Target: a density of 7.317 g/cm³, within 0.200 g/cm³, from a pool of 10 crystals of space group P4mm. Each run covers one candidate, using r2SCAN in VASP 6.6.1.

Below, every candidate appears with its known mean atomic mass.

```
candidate     mean atomic mass (u)
LaCu2BiSe2O2                    83
TaVSi2As2                       73
CuPtMo2                        113
Hf3SiCN3                        77
Ti3TaNb4Ru8                     94
Al2CuRh                         55
TaVSi2AsP                       66
Ba2TiSnO6                       54
NiIrSi2                         77
VInAg2O5                        51
```

The choice is guided by earlier results for crystals of space group P4mm: where the mean atomic mass is higher, the density is mostly higher as well.

First up is NiIrSi2: 10.057 g/cm³. With the result too high, we turn to Ba2TiSnO6, which has a lower mean atomic mass (54 u). Result: 6.526 g/cm³. A straight line through the last two results puts the target at a mean atomic mass of about 59 u. Of the candidates left, Al2CuRh comes nearest with 55 u, and it gives 6.745 g/cm³. Below target, so we choose a higher mean atomic mass. TaVSi2AsP (66 u) gives 7.413 g/cm³. That matches the target of 7.317 g/cm³, and the search among crystals stops here.